We seek the strain along [100] under uniaxial stress at which the mean nearest-neighbour distance of ZrTiN2O (Cm) equals 2.0548 Å to within 0.0007 Å. The calculations use MACE-MPA-0 as implemented in MACE. Runs are limited to -1.6, -0.8, 0, +0.8 and +1.6 %, and no intermediate settings are available.

The first run, at 0 %, gives 2.0577 Å. Physically, stretching a crystal usually moves its atoms apart. As the value so far is too high, the next run was made with -1.6 %, which yields 2.0453 Å.

The target is bracketed by the runs at -1.6 % and 0 %. A calculation at -0.8 %, in between, yields 2.0551 Å. With this, the target of 2.0548 Å is met within the tolerance, and the search stops here. Between the runs, the value 2.0548 Å itself would correspond to roughly -0.824 %.